Among 13 crystals of four elements, the workflow seeks one with a band gap within 0.200 eV of 2.025 eV, calculating the band gap with HSE06+D3(BJ) in VASP for one candidate at a time. Crystal structures come from a prior relaxation with PBE.

The mean atomic mass of each candidate is already known:

```
candidate    structure  mean atomic mass (u)
RbK3Te4Se          R3m                 88.01
Rb2K2Se3S3          Cm                 58.22
SrBiBrO2          Cmcm                 81.70
Al2Ga2InAs5        R3m                 68.28
CsLiBrCl        P4/nmm                 63.80
Al3Ga2As3P2       Imm2                 50.71
AlInSbAs           R3m                 84.62
Mg6Te3SeS2       P-62m                 55.98
SiGeN2O             Cm                 28.95
Sr2AgAuBi2       P-6m2                149.67
Al2Ga2P3N           C2                 37.54
ZnCdSi2O6           R3                 33.00
Rb2AgBiCl6      P4/mmm                 70.05
```

For crystals of four elements, the band gap is mostly smaller where the mean atomic mass is higher, according to earlier results. The next candidate is chosen on this basis.

Rb2AgBiCl6 comes first and gives 0.554 eV.

Since the value is too low, the next candidate is Al3Ga2As3P2, whose mean atomic mass is lower (50.71 u). Result: 2.007 eV.

The search stops here, since this crystal matches 2.025 eV.